Crystals of space group Cm that contain carbon: selection by bulk modulus

Search across 12 crystals of space group Cm that contain carbon. Target bulk modulus: 158.5 GPa ± 9.0 GPa. Each candidate is run with PET-OMat-S in UPET.

For each candidate, formation energy is already known from earlier calculations:

| candidate | formation energy (eV/atom) |
|---|---|
| Zr2Hf4C5N | -1.16 |
| Si5GeC4 | 0.17 |
| Si8GeSn2C | 0.32 |
| Si4GePb2C5 | 0.52 |
| Si8SnC3 | 0.22 |
| Nb3CrC2N2 | -0.50 |
| TaNb5C2N4 | -0.81 |
| Ge7C | 0.27 |
| Zr2Hf4CN5 | -1.70 |
| Ta2WMo3C6 | -0.12 |
| TiNb5C5 | -0.65 |
| Si8Ge5C3 | 0.29 |

Earlier results for crystals of space group Cm that contain carbon show that a higher formation energy mostly comes with a lower bulk modulus. This guides the choice of candidate.

First candidate: Ge7C. Bulk modulus: 68.2 GPa.

Result too low. Next candidate Nb3CrC2N2, formation energy -0.50 eV/atom, lower than before. Result 293.2 GPa.

Straight-line estimate for formation energy: -0.04 eV/atom. Of the remaining crystals, Ta2WMo3C6 (-0.12 eV/atom) comes closest. Result 302.3 GPa.

Ta2WMo3C6 goes the wrong way. Formation energy alone does not decide the outcome. Result too high. Next candidate Si8SnC3, formation energy 0.22 eV/atom, higher than before. Result 66.3 GPa.

A straight line through the last two results puts the target at a formation energy of about 0.09 eV/atom. Closest remaining: Si5GeC4 (0.17 eV/atom), giving 157.0 GPa.

The result is close enough to 158.5 GPa, so this crystal is the one. Search finished.